Screening crystals that contain germanium by mean nearest-neighbour distance

Among 11 crystals that contain germanium, we look for a mean nearest-neighbour distance of 2.4061 Å within 0.0300 Å, computing each candidate with r2SCAN+rVV10 in VASP 6.6.1.

The mean atomic mass is already known for every candidate. The table lists it:

| candidate | structure | mean atomic mass (u) |
|---|---|---|
| Si3Ge11Sn2 | Pm | 70.04 |
| BaGe2 | CdI2 type | 94.20 |
| Ge4Te3Se | Pmc2_1 | 94.04 |
| Ge3Sn | P-3m1 | 84.15 |
| ZnGeSe | P3m1 | 72.33 |
| HfGe3O8 | Cmmm | 43.70 |
| GeS | P3m1 | 52.34 |
| ScGeSbS4 | R3m | 52.51 |
| Zr2Si4GeC5 | P3m1 | 35.62 |
| TiTaSi3Ge | C222 | 64.28 |
| SiGe | Imm2 | 50.36 |

The choice follows a trend seen in earlier results for crystals that contain germanium. Those with a higher mean atomic mass mostly also have a larger mean nearest-neighbour distance.

1. We begin with Zr2Si4GeC5 and find 1.9892 Å.
2. Too low. Next comes Si3Ge11Sn2, with a higher mean atomic mass of 70.04 u. We obtain 2.4498 Å.
3. Drawing a straight line through the last two results, we expect the target at a mean atomic mass of about 66.77 u. The nearest candidate left is TiTaSi3Ge (64.28 u), which yields 2.5329 Å.
4. Against the rule of thumb, TiTaSi3Ge takes us further from the target, so the mean atomic mass alone does not decide. The search goes on. Since the result is too high, we go to a lower mean atomic mass: ScGeSbS4, at 52.51 u, gives 2.5584 Å.
5. The rule of thumb fails for ScGeSbS4, so more than the mean atomic mass matters here. We go on with the search. To lower the result, we pick SiGe, whose mean atomic mass is lower at 50.36 u. The calculation gives 2.3869 Å.

This crystal matches the target of 2.4061 Å, and the search stops after five runs.